BN (Fmm2): matching a target minimum direct gap through the number of layers

We searched for the number of layers at which BN (Fmm2) had a minimum direct gap of 4.76 eV, allowing a deviation of 0.04 eV. All runs used r2SCAN+rVV10 in VASP. The structures used here came from an earlier relaxation with rev-vdW-DF2. We restricted ourselves to 1, 2, 3 and 4 layers, because no calculations could be carried out at any other setting.

We started at 2 layers and got 5.00 eV. The result was too high. With only one point we could not know which way to go, so a second run at 1 layer followed. It gave 5.40 eV. The last step went the wrong way, so we moved to the other side, to 3 layers. It gave 4.78 eV. That was close enough, and the search ended here.